Locating a target minimum direct gap among sheets that contain sulfur

One candidate at a time, the minimum direct gap of 11 sheets that contain sulfur is calculated with rev-vdW-DF2 in VASP 6.6.1 until one lies within 0.050 eV of 1.499 eV. The table below lists the mean nearest-neighbour distance for each candidate, taken from earlier calculations.

\begin{tabular}{lrr}
\hline
candidate & form & mean nearest-neighbour distance (Å) \\
\hline
Ge5Sn3Se5S3 & 2 layers & 2.570 \\
Sn2SeS & 3 layers & 2.684 \\
Cu2WS4 & single layer & 2.266 \\
Sc2Ge2S5 & 2 layers & 2.598 \\
W2MoS6 & 2 layers & 2.413 \\
ZrHfSn2S8 & 2 layers & 2.546 \\
GeSnSeS & 3 layers & 2.566 \\
Sb2S2O & single layer & 2.300 \\
SnSb2Te2S2 & single layer & 2.885 \\
GaSBr & single layer & 2.464 \\
Pt4Se7S & 2 layers & 2.488 \\
\hline
\end{tabular}

Guiding the choice is a trend seen in earlier results for sheets that contain sulfur, where a larger mean nearest-neighbour distance mostly goes with a smaller minimum direct gap.

The first candidate is SnSb2Te2S2, with a minimum direct gap of 0.498 eV. The value lies below the target, so the search turns to a smaller mean nearest-neighbour distance and takes ZrHfSn2S8, at 2.546 Å. This gives 1.492 eV. This meets the target: ZrHfSn2S8 gives 1.492 eV, after two runs in all.